The workflow calculates the minimum direct gap of 13 crystals of three elements, one at a time. It stops when a result lies within 0.1 eV of 0.6 eV. The calculations use LDA in SIESTA 5.4.2. Structure relaxation was done in a separate step with PBE. For all candidates, the mean atomic mass is known in advance. It is listed in the following table.

\begin{tabular}{lr}
\hline
candidate & mean atomic mass (u) \\
\hline
ZrRuN2 (R-3m) & 55.1 \\
Li8HfO6 (R-3) & 22.0 \\
NbNO (P2\_1/c) & 41.0 \\
Mg3ZnO4 (Pm-3m) & 25.3 \\
ScAl3N4 (P3m1) & 22.7 \\
Hf3TiO8 (Pmm2) & 59.3 \\
Bi3AsO7 (P-1) & 74.0 \\
Mg3Se2S (P3m1) & 43.8 \\
Sc2ZnSe4 (I-42m) & 67.3 \\
Si2GeN4 (R3m) & 26.4 \\
SiGeO4 (P-42\_1m) & 27.5 \\
Al2GaN3 (P3m1) & 27.6 \\
SiGeO4 (P2\_12\_12) & 27.5 \\
\hline
\end{tabular}

For crystals of three elements, earlier results show a trend. Where the mean atomic mass is higher, the minimum direct gap is mostly smaller. The choice of candidates follows this trend.

Candidate one is ScAl3N4. It yields 2.9 eV. This result is too high. The next candidate therefore has a higher mean atomic mass. It is ZrRuN2, with a mean atomic mass of 55.1 u. Its result is 0.6 eV. The target of 0.6 eV is met by this crystal. The search stops after two runs.